Among 10 crystals that contain scandium, one with a band gap of 1.2 eV is sought. The tolerance is 0.1 eV. Candidates are calculated one after the other with r2SCAN0 in VASP 6.6.1.

The mean atomic mass needs no calculation here. The known values are listed below.

```
candidate,structure,mean atomic mass (u)
ScRhS,half-Heusler,60.0
ScInS2,R-3m,56.0
ScAlN2,P-4m2,25.0
Sc3AlN4,P-43m,27.2
ScRhSe,half-Heusler,75.6
ScAl3N4,P-43m,22.7
ScN,zinc blende,29.5
ScRhTe,half-Heusler,91.8
NaScS2,R-3m,33.0
KScS2,R-3m,37.0
```

The candidates are crystals that contain scandium. For such crystals that contain scandium, earlier results link a higher mean atomic mass with a smaller band gap in most cases. The choice relies on this link.

The opening candidate is ScInS2, with a result of 1.6 eV. That is too high. The next candidate has a higher mean atomic mass. It is ScRhS, with a mean atomic mass of 60.0 u. It gives 1.2 eV. This is the crystal sought. The search is complete.